Tuning the minimum optical phonon frequency of Al2CoRu (P4/mmm) by biaxial strain in the (001) plane

Which biaxial strain in the (001) plane gives Al2CoRu (P4/mmm) a minimum optical phonon frequency of 139.0 cm⁻¹, within 0.4 cm⁻¹? Runs with SevenNet-l3i5 in SevenNet settle it. The search is limited to -2.4, -1.6, -0.8 and 0 %, as runs at other settings are not possible.

A run at −2.4 % yields 144.3 cm⁻¹.

Starting at the extreme setting left a value that is too high. Every remaining setting lies on one side. The next run uses −0.8 % and gives 139.1 cm⁻¹.

This is within the tolerance of the target, so the search ends.